## Share of In replaced by Al as a handle on the lattice parameter c of InSe (C2/m)

The task is to find the share of In replaced by Al that brings the lattice parameter c of InSe (C2/m) to 6.16 Å, within 0.03 Å, using rVV10 in the unnamed code. Here the choice is fixed in advance: a run is possible at 0, 25, 50 and 75 % and at no other setting.

We start at 50 % and get 5.96 Å. Lower than we want. A single run can't show the direction, so we take 75 % next and get 5.73 Å. A linear estimate from the last two runs points to about 28 %. Taking the nearest available setting, 25 %, we get 6.17 Å. Here the result is inside the tolerance, and the search is done after three runs.